**Search for a given ionisation energy among films that contain caesium**

Among 11 films that contain caesium, one with an ionisation energy of 2.028 eV, within 0.200 eV, was sought. Candidates were calculated one after another with r2SCAN, using VASP. The crystal structures had been relaxed with PBE before these calculations. The band gap of each candidate, known from earlier calculations, was as follows.

```
candidate       crystal structure                     film  band gap (eV)
CsI(110)                        –  10 Å, Cs at the surface            4.0
CsNa2BO3(100)                   –    9 Å, O at the surface            2.3
Cs2TeCl6(111)               Fm-3m                   18.7 Å            3.0
CsNaF2(11-20)                R-3m                    9.5 Å            5.3
CsTl2I3(110)                    –  10 Å, Tl at the surface            2.1
CsMgCl3(11-20)                  –   7 Å, Cl at the surface            5.6
Cs2O(11-20)                  R-3m                   12.8 Å            0.8
CsLaNF(11-20)                 R3m                    7.7 Å            1.0
CsRbClF(110)                 P4mm                   12.6 Å            5.3
CsK2I3(110)                     –   10 Å, K at the surface            3.6
CsRbI2(11-20)                   –  11 Å, Rb at the surface            4.1
```

The choice of candidates followed earlier results for films that contain caesium, in which a larger band gap mostly came with a higher ionisation energy.

For the first candidate, CsI(110), the result was 5.147 eV. The value lay above the target, so Cs2O(11-20), with a smaller band gap (0.8 eV), followed. It gave 1.946 eV. The search ended here, since this was the crystal that had been sought.